# Pressure as a control parameter for the volume per atom of NbS (NiAs type)

The question addressed here is the pressure needed for the volume per atom of NbS (NiAs type) to reach 15.04 Å³ within 0.03 Å³. It is answered by r2SCAN calculations run in the unnamed code. Calculations are available only at 0, 2.5, 5 and 7.5 GPa.

At 0 GPa, the starting point, the value is 15.61 Å³.

It is known that pressure lowers the volume per atom. Given a result that is too high, the search continued with 2.5 GPa, which gave 15.40 Å³.

From a linear estimate through the last two points, the target lies at about 6.8 GPa. The next run therefore uses 7.5 GPa and gives 15.04 Å³.

With this result inside the tolerance, the search is complete.